Step by step: choosing the share of S replaced by P for a wanted bulk modulus in YS (rock salt)

The task was to find the share of S replaced by P that brought the bulk modulus of YS (rock salt) to 92.9 GPa, within 0.4 GPa. Each run was a PBE calculation done in VASP. We could only run calculations at 0, 25, 50, 75 and 100 %, so we limited the search to these settings.

We began with a run at 0 %, which gave 94.6 GPa. We had started at one end of the range, and the result there was already too high. Because no setting lay further out on that side, the search could only continue in the other direction. The next run used 25 % and returned 92.9 GPa. This met the target of 92.9 GPa within the tolerance, so we stopped.